Task: find the biaxial strain in its plane at which Ge2Bi2Se5 (single layer) has a film height of 13.490 Å (tolerance 0.010 Å). Method: r2SCAN, in VASP. Runs can be made only at -0.5, 0, +0.5 and +1 %.

Run 1 (+0.5 %): 13.461 Å.

The result falls short of the target. To find the direction, a second run is made at −0.5 %, giving 13.576 Å.

Bracket: −0.5 % to +0.5 %. Run inside it, at 0 %: 13.524 Å.

No setting meets the target. The neighbouring settings 0 % and +0.5 % give results on either side of 13.490 Å, but neither lies within the tolerance. The closer is +0.5 %, with 13.461 Å. Linear interpolation between the two results reaches the target at about +0.27 %.